### A target band gap sought within crystals of space group R3m

The question addressed here is which of 13 crystals of space group R3m reaches a band gap of 2.975 eV, with a tolerance of 0.100 eV. It is answered by calculating the band gap with HSE06+D4 in the unnamed code, candidate by candidate. Relaxation of the crystal structures had been carried out beforehand with PBEsol. The values of the mean atomic mass, known beforehand for all candidates, are given in the table below.

| candidate | mean atomic mass (u) |
|---|---|
| In7SbAs6 | 98.2 |
| CaZn3O4 | 37.5 |
| Ga4SbP3 | 61.7 |
| ZnS | 48.7 |
| GaInN2 | 53.1 |
| SiC | 20.0 |
| GaInBiAs | 117.1 |
| In4SbP3 | 84.2 |
| InAlN2 | 42.5 |
| Ga3In2N5 | 50.9 |
| Ga7SbAs6 | 75.7 |
| Al2Ga3N5 | 33.3 |
| Ga3In4As7 | 85.2 |

For crystals of space group R3m, previous results show a tendency for the band gap to be smaller where the mean atomic mass is higher. This is used to guide the search.

In4SbP3 is taken as the starting candidate, and its band gap is found to be 0.000 eV. Too low. The search turns to SiC, whose mean atomic mass of 20.0 u is lower, and finds 2.925 eV. This crystal therefore meets the target of 2.975 eV within the tolerance and is the one sought.